Finding the biaxial strain in the (010) plane that gives NbV (Cmmm) a chosen volume per atom

For NbV (Cmmm), which biaxial strain in the (010) plane gives a volume per atom of 16.21 Å³, within 0.04 Å³? We answer this with calculations in VASP, using LAK. A run may be requested at -2.4, -1.2, 0, +1.2 and +2.4 %, but not at any other setting.

A first calculation at -1.2 % yields 16.32 Å³.

As things stand the result is too high. We know that stretching a crystal usually gives it more volume, and this points towards -2.4 %. That setting gives 16.12 Å³.

The target of 16.21 Å³ lies between the results for -2.4 % and -1.2 %, which are neighbouring settings, yet neither result falls within the tolerance. The closer of the two is -2.4 %, with 16.12 Å³. A straight line between the two results reaches the target at about -1.9 %.